### Screening crystals that contain gallium for a target minimum direct gap

Worked exercise: from a list of 15 crystals that contain gallium, identify one with a minimum direct gap of 3.00 eV, give or take 0.10 eV. The calculations use WC in GPAW and are done one by one. The crystal structures had been relaxed beforehand with r2SCAN.

We start from the following table, which gives the known mean atomic mass of each candidate.

```
candidate             mean atomic mass (u)
Al2GaP3 (I-4m2)                         36
NbGaO4 (C2/m)                           38
Ga2InAs2P (Imm2)                        73
Ga2InAs2P (I-4m2)                       73
Ga2SbP (Pmm2)                           73
SrCaTaGaO6 (I-4)                        47
GaAlN2 (Pca2_1)                         31
GaInO3 (C2/m)                           47
Zn4AlGaO7 (P6_3/mmc)                    36
AlGaAg2S4 (I-42m)                       55
Al2Ga6AsP7 (P3m1)                       48
Al6GaP7 (Cm)                            32
GaInS3 (R3c)                            56
ScAl2GaS6 (R3)                          36
GaInN2 (R-3m)                           53
```

In earlier results for crystals that contain gallium, those with a higher mean atomic mass have mostly had a smaller minimum direct gap, so we choose candidates with this in mind.

The first candidate is Al2Ga6AsP7, whose minimum direct gap comes out at 1.27 eV.

To bring the value up, we move to Al6GaP7, whose mean atomic mass of 32 u is lower. Its result is 1.78 eV.

Too low, so a lower mean atomic mass is wanted. We take GaAlN2 (31 u), which yields 3.04 eV.

This is the crystal we were looking for, so the search ends here.